There are 11 candidates, all films with (11-20) faces. The goal is an ionisation energy of 7.12 eV, with a tolerance of 0.06 eV. Calculations use HSE06@PBE in GPAW, one crystal at a time. All crystal structures come from an earlier relaxation with r2SCAN. The table lists the band gap for each candidate. The values come from earlier calculations.

```
candidate	crystal structure	film	band gap (eV)
AlInAsP(11-20)	P3m1	6.2 Å	1.811
Ga2AsP(11-20)	R3m	7.8 Å	1.779
KYS2(11-20)	R-3m	4.1 Å	4.091
Si3Ge2Sn(11-20)	P3m1	8.1 Å, H-capped	1.798
ZnHgS2(11-20)	R3m	7.9 Å	2.342
Zn2TeSe(11-20)	P3m1	8.4 Å	2.735
Cd2TeSe(11-20)	P3m1	8.9 Å	2.169
NaCNO(11-20)	R3m	8.6 Å	5.846
Tl3AsSe3(11-20)	R3m	9.8 Å	1.794
Zn3Te2Se(11-20)	P3m1	8.5 Å	2.562
In3AsP2(11-20)	P3m1	4.2 Å	2.342
```

Earlier results for films with (11-20) faces show a trend. Those with a larger band gap mostly have a higher ionisation energy. This guides the choice.

Zn3Te2Se(11-20) is calculated first. It gives 5.87 eV.

This undershoots. The search turns to NaCNO(11-20), whose band gap is larger at 5.846 eV. The result is 7.12 eV.

This is the crystal sought. The search ends.